The question is at which strain along [100] under uniaxial stress the mean nearest-neighbour distance of BeO (P4_2/mnm) comes to 1.6173 Å, within 0.0006 Å. It was answered by calculations with MACE-MPA-0+D3(BJ) using MACE 0.3.16. The settings available for the runs are limited to 0, +1.5, +3 and +4.5 %.

At 0 %, the first calculation yielded 1.6107 Å. The result up to this point was too low. This, together with the fact that stretching a crystal usually moves its atoms apart, led to +3 % being calculated next, and 1.6157 Å was obtained. A linear estimate from the last two runs places the target near +4.0 %. The run was made at +4.5 %, the closest setting available, and gave 1.6187 Å. The search was concluded without success. Neighbouring settings +3 % and +4.5 % give results on either side of 1.6173 Å, but outside the tolerance. A linear estimate puts the target at roughly +3.8 %, while the best available result is 1.6187 Å, for +4.5 %.